Among 16 crystals of three elements, we seek a crystal whose elastic constant C44 equals 103 GPa to within 8 GPa. Candidates are calculated one after the other with HSE06, using the unnamed code. The following table lists the candidates together with their volume per atom, taken from earlier calculations.

```
candidate     structure  volume per atom (Å³)
CaMnF6            Fm-3m                16.665
ZnSnO3              R3c                11.222
TiMo3N4           P-3m1                 9.680
CoPtSi     half-Heusler                13.440
La2CuAg          P4/mmm                26.647
Pt2WMo           P4/mmm                15.049
CaAl2Te4          P-42m                36.932
Zn2Ni6C           Fm-3m                10.542
VRuGe             P-6m2                13.724
Al10WMo            P312                15.162
Ti2AlMo          P4/mmm                15.973
Rh2WMo           P4/mmm                14.350
V6CoRh             Pm-3                12.630
ZrTiAg           P4/nmm                19.150
Zn2SeO            P-4m2                16.634
TiNbMo2           F-43m                15.993
```

In earlier results for crystals of three elements, the volume per atom and the elastic constant C44 mostly move in opposite directions, a larger volume per atom corresponding to a lower elastic constant C44. This trend directs the search.

1. The search begins with CoPtSi. Its elastic constant C44 is 65 GPa.
2. Being below the target, the result points to a crystal with a smaller volume per atom. For TiMo3N4, with 9.680 Å³, the calculation gives 244 GPa.
3. A linear estimate from the last two results puts the target near a volume per atom of 12.642 Å³. The closest remaining candidate is V6CoRh, with 12.630 Å³, which yields 103 GPa.

This is the crystal that was looked for, and the search stops here.